Tuning the mean nearest-neighbour distance of TaVN2 (P-6m2) through the biaxial strain in the (0001) plane

At what biaxial strain in the (0001) plane does the mean nearest-neighbour distance of TaVN2 (P-6m2) come to 2.123 Å, within a tolerance of 0.002 Å? This is settled by calculations at the r2SCAN level in VASP. Calculations are, however, available only at -2, -1, 0, +1 and +2 %, so the answer must be drawn from these settings alone.

At -1 %, the calculation yields 2.117 Å. Because stretching a crystal usually moves its atoms apart, a value that is too low indicates which side of the range to explore. The next run, at +1 %, yields 2.140 Å. With the target enclosed by the runs at -1 % and +1 %, the calculation is repeated at 0 %, which gives 2.128 Å. Thus no available setting reproduces the target of 2.123 Å to within the tolerance. It lies between the values obtained for the adjacent settings -1 % and 0 %. The closer is 0 %, with 2.128 Å, and interpolating in a straight line between the two gives about -0.5 %.